# TiSnPb2O6 (Fm-3m): biaxial strain in the (001) plane needed for a given density

At which biaxial strain in the (001) plane does TiSnPb2O6 (Fm-3m) have a density of 8.951 g/cm³? Tolerance 0.010 g/cm³. Runs use PBEsol+U in the unnamed code. Settings are limited to -2.25, -1.5, -0.75 and 0 %. Other values cannot be run.

Initial setting -2.25 %. Got 9.027 g/cm³. Value too high at this point. Stretching a crystal usually lowers its density, so we try -1.5 % next. The run gives 8.948 g/cm³. Close enough to 8.951 g/cm³. Search done after two runs.